How the strain along [0001] under uniaxial stress is chosen to give V3W4N7 (P3m1) a wanted mean nearest-neighbour distance

A value of the strain along [0001] under uniaxial stress is looked for at which the mean nearest-neighbour distance of V3W4N7 (P3m1) lies within 0.0008 Å of 2.1062 Å. The calculations are done in the unnamed code with PBEsol. The choice of settings is limited, since a run can be set up only at -1.6, -0.8, 0, +0.8 and +1.6 %.

The first run is made at 0 %, and a value of 2.1100 Å is obtained.

A value that is too high has been obtained. As stretching a crystal usually moves its atoms apart, the next run is made at -1.6 %. This run yields 2.1021 Å.

A linear estimate from the last two runs puts the target at about -0.77 %. Since the nearest setting that can be used is -0.8 %, the next run is made there. It gives 2.1059 Å.

The result is close enough to the target, 2.1062 Å, and no further runs are needed. In total, three runs were made.

All runs described above are listed in the table below, in the order in which they were made.

| strain (%) | mean nearest-neighbour distance (Å) |
|---|---|
| 0 | 2.1100 |
| -1.6 | 2.1021 |
| -0.8 | 2.1059 |